The search concerns HfTeF2 (P4/mmm): which biaxial strain in the (001) plane gives an in-plane stress of -2.554 GPa, within 0.500 GPa? It is carried out with TPSS in VASP. No settings other than -2, -1, +1 and +2 % are available for runs.

The first run is made at -2 %. Result: -5.173 GPa. So far the result is too low. It is known that more stretching needs more tensile stress. The next setting was therefore -1 %, which gave -2.417 GPa. At -1 % the result, -2.417 GPa, meets the target. The search stops here.